Looking for the biaxial strain in the (001) plane that gives GaCuS2 (I-42d) a mean nearest-neighbour distance of 2.298 Å (within 0.001 Å). Using MS-PBEl in VASP 6.6.1. Settings are limited to -1.5, -0.75, 0, +0.75 and +1.5 %. Other values cannot be run.

At 0 % the value is 2.308 Å. -0.75 % is next, because stretching a crystal usually moves its atoms apart and the value so far is too high. It gives 2.302 Å. By a straight line through the last two points, the target lies at about -1.25 %. The run at -1.5 %, the closest setting available, gives 2.298 Å. Close enough to 2.298 Å. Search done after three runs.